Which biaxial strain in the (0001) plane gives HgPbTe2 (R3m) a volume per atom of 39.1 Å³, to within 0.1 Å³? We find out by calculating with r2SCAN+D3(BJ) in VASP. The runs are limited to 0, +1.2, +2.4 and +3.6 %, and nothing in between.

Running first at +1.2 %, we get 38.7 Å³. Right now we are too low. Here the physics helps: stretching a crystal usually gives it more volume. That points us to +2.4 %, which gives 39.2 Å³. That is within the tolerance, so we stop here after two runs. Interpolating between our runs, exactly 39.1 Å³ lies at about +2.16 %.